Problem: for HfSeS (P2/m), which biaxial strain in the (100) plane brings the band gap to 0.290 eV within 0.007 eV? Each trial is an LDA (VWN) calculation in FLEUR. The structures had been relaxed beforehand with a different method, PBE+D3(BJ). The search is restricted to 0, +0.75, +1.5 and +2.25 %, since no other settings can be run.

At +2.25 %, the first run gives 0.336 eV. Since the first run sat at the end of the range and came out too high, the search can move in one direction only. Step: +1.5 %, giving 0.304 eV.

The last step went the right way but not far enough, so the next run is at +0.75 %, further on. It gives 0.271 eV. The target 0.290 eV falls between the results for the adjacent settings +0.75 % and +1.5 %, and neither lies within the tolerance. The closest result is 0.304 eV, for +1.5 %. A linear estimate gives about +1.18 %.